The question here is which isotropic strain brings the shortest interatomic distance of InP (zinc blende) to 2.507 Å within 0.004 Å, and we address it with PBEsol in the unnamed plane-wave code. Runs were possible at -3, -2.5, -1.5 and 0 % and at no other settings, which limits the question to these points.

The first run, at -2.5 %, gives 2.482 Å.
The value so far was too low. Because stretching the lattice lengthens the bonds, the next run used 0 %, which gave 2.545 Å.
From the last two runs, a linear estimate puts the target at roughly -1.51 %. At -1.5 %, the closest setting available, the result is 2.507 Å.
This lies within the tolerance, so the search ends here.